We searched among 8 crystals with the cubic Laves structure that contain cobalt for one with a density of states near the Fermi level of 1.544 states/eV per atom, within 0.010 states/eV per atom, calculating the density of states near the Fermi level with WC in FLEUR MaX-R8.1 for one candidate at a time. Prior to these calculations, the crystal structures were relaxed with PBEsol.

The table below gives the known mean atomic mass for every candidate.

```
candidate  mean atomic mass (u)
TaCo2                       100
MnCo2                        58
Co2Mo                        71
Co2W                        101
HfCo2                        99
NbCo2                        70
TiCo2                        55
ScCo2                        54
```

Earlier results for crystals with the cubic Laves structure that contain cobalt link a higher mean atomic mass to a higher density of states near the Fermi level in most cases, and this tendency served as a guide in choosing among them.

The search started with Co2W, whose density of states near the Fermi level comes out as 1.645 states/eV per atom. This is above the target, so we turned to a crystal with a lower mean atomic mass, namely HfCo2 (99 u), which gives 1.330 states/eV per atom. As the value lies below the target, the search continued with TaCo2, which has a higher mean atomic mass of 100 u and gives 1.542 states/eV per atom. This candidate is accordingly the crystal in question, which brought the search to an end.